## The density of Co5Cu3 (P-6m2) as a function of biaxial strain in the (0001) plane

The question is at which biaxial strain in the (0001) plane the density of Co5Cu3 (P-6m2) reaches 8.944 g/cm³, within 0.030 g/cm³. Calculations with EAM in LAMMPS answer it. Calculations are available only at -2.4, -1.2, 0, +1.2 and +2.4 %, so the answer must be chosen from these settings.

At 0 %, the starting point, the result is 8.807 g/cm³. The value so far is too low. Since stretching a crystal usually lowers its density, the next run uses -1.2 %, which gives 8.956 g/cm³. The target of 8.944 g/cm³ is thereby reached within the tolerance, after two runs in total.